## Finding the biaxial strain in the (111) plane at which GaAl3As4 (P-43m) reaches a target mean nearest-neighbour distance

The question addressed here is which biaxial strain in the (111) plane brings the mean nearest-neighbour distance of GaAl3As4 (P-43m) to 2.427 Å, to within 0.002 Å, and it is answered by a series of GFN1-xTB calculations with tblite 0.8.0. The setup permits computations at -2.25, -1.5, -0.75 and 0 %, and no further settings are included in the series.

We begin at -1.5 %, where the calculation yields 2.407 Å. As the current result is too low and stretching a crystal usually moves its atoms apart, the search continues on the side this indicates, with 0 %. That run gives 2.427 Å. Since this falls inside the tolerance, the search ends, after two runs in total.